**Finding the strain along [1-100] under uniaxial stress that gives Hf2Ti2WC5 (R3m) a chosen volume per atom**

At which strain along [1-100] under uniaxial stress does the volume per atom of Hf2Ti2WC5 (R3m) come to 11.201 Å³, within 0.007 Å³? We determine this with PBE in CP2K 2026.2. Calculations are possible at 0, +0.75, +1.5 and +2.25 % and at no intermediate or further settings.

The first run, at 0 %, gives 11.104 Å³. So far the result is too low, and stretching a crystal usually gives it more volume. The search therefore continues with +1.5 % and obtains 11.203 Å³. The value falls within the tolerance, and the search concludes here. For exactly 11.201 Å³, interpolation between the runs suggests about +1.470 %.